Which of 12 crystals that contain niobium has a formation energy of −0.7024 eV/atom, within 0.1000 eV/atom? We calculate the formation energy one candidate at a time with r2SCAN in the unnamed code.

The following table gives the known mean atomic mass for each candidate.

| candidate | structure | mean atomic mass (u) |
|---|---|---|
| TiNbAl12W2 | I4/mmm | 52.01 |
| TiTaNb2C4 | P4/mmm | 57.83 |
| Mg2Nb2O7 | C2/m | 31.49 |
| YNbO4 | I4_1/a | 40.97 |
| BaCa3Nb2Al2O12 | I4mm | 34.47 |
| LaNbO4 | C2/c | 49.30 |
| ZrTaNbRu3 | P4mm | 111.38 |
| Ta4Nb3MoC6 | Pm | 83.61 |
| Nb3Co | Pm-3n | 84.41 |
| ScNbPb2O6 | P4/mmm | 64.83 |
| NbV | CsCl type | 71.92 |
| TaNbS5 | P2/m | 62.02 |

Among crystals that contain niobium, a higher mean atomic mass mostly goes with a higher formation energy, according to earlier results. The search uses this to pick candidates.

First we calculate Nb3Co and obtain −0.0069 eV/atom. We are above the target and move to a lower mean atomic mass: NbV, at 71.92 u, yields 0.0593 eV/atom. NbV does not follow the rule of thumb: its result moves away from the target. Other factors besides mean atomic mass play a part, and we keep searching. To bring the value down, we take TiTaNb2C4, a crystal with a lower mean atomic mass of 57.83 u. The result is −0.8262 eV/atom. The linear estimate through the last two points is a mean atomic mass of 59.80 u. The nearest candidate still open is TaNbS5, with 62.02 u. The result is −0.7692 eV/atom. The result identifies this crystal as the one sought, which completes the search.